Using the unnamed code with r2SCAN, we search for the pressure at which the lattice parameter c of La2BeSb2Te (P-6m2) equals 11.727 Å within 0.004 Å. The runs are restricted to 0, 1.5, 3 and 6 GPa, and no other settings can be used.

Starting at 3 GPa, we obtain 11.737 Å. Our value is too high. It is known that pressure usually shortens the lattice parameters, so the search continues with 6 GPa. This gives 11.726 Å.

This result is close enough to the target, so no further runs are needed. For exactly 11.727 Å, interpolation between the runs gives about 5.73 GPa.